Our task is to find the pressure that brings the volume per atom of GeSn2Pb3 (P3m1) to 33.40 Å³, within 0.20 Å³. Each trial is a calculation with r2SCAN, run in VASP 6.6.1. Only a fixed set of settings can be run: 0, 2, 4 and 6 GPa.

Our first run is at 0 GPa. It yields 36.34 Å³. Here the result is too high. Since pressure lowers the volume per atom, we can tell where to look rather than guess. The next run uses 2 GPa, and it yields 34.64 Å³.

The last two runs define a straight line. It meets the target at about 3.5 GPa, so we take the nearest setting, 4 GPa. The result is 33.30 Å³. This is within the tolerance of the target, so the search ends after three runs.

The table below lists every run described above, in the order in which it was made.

```
pressure (GPa)	volume per atom (Å³)
0	36.34
2	34.64
4	33.30
```